Calculations with MACE-MPA-0 in MACE 0.3.16, done for one candidate at a time, are used to find which of 14 crystals that contain indium has an elastic constant C13 of 85 GPa, within 3 GPa. Earlier calculations give the following values of volume per atom for the candidates.

<table>
<tr><th>candidate</th><th>volume per atom (Å³)</th></tr>
<tr><td>LiInSe (P4/mmm)</td><td>26.349</td></tr>
<tr><td>Al2In2S3O3 (R3)</td><td>14.615</td></tr>
<tr><td>Ga4InSb5 (I-4)</td><td>30.976</td></tr>
<tr><td>ScInO3 (R-3c)</td><td>12.752</td></tr>
<tr><td>Ga2In2Sb3As (R3m)</td><td>31.350</td></tr>
<tr><td>RbCaInP2 (P-4m2)</td><td>34.339</td></tr>
<tr><td>Ga3In2N5 (R-3m)</td><td>10.981</td></tr>
<tr><td>In2CdTe4 (I-4)</td><td>37.135</td></tr>
<tr><td>GaIn3Cd2O8 (R-3m)</td><td>13.789</td></tr>
<tr><td>Sc2InN3 (I4/mmm)</td><td>12.022</td></tr>
<tr><td>In5B2Sb7 (R3m)</td><td>31.024</td></tr>
<tr><td>In5AsP3N (R3m)</td><td>24.907</td></tr>
<tr><td>GaIn2SbN4 (P3m1)</td><td>15.913</td></tr>
<tr><td>GaInSb2 (P4/mmm)</td><td>26.476</td></tr>
</table>

Since earlier results for crystals that contain indium show a lower elastic constant C13 mostly where the volume per atom is larger, the candidates are chosen with this in mind.

Starting with Sc2InN3, the calculation gives 108 GPa. Since the result is too high, the next candidate has a larger volume per atom. GaIn2SbN4, with 15.913 Å³, gives 83 GPa. With this crystal found, the search is complete after two runs.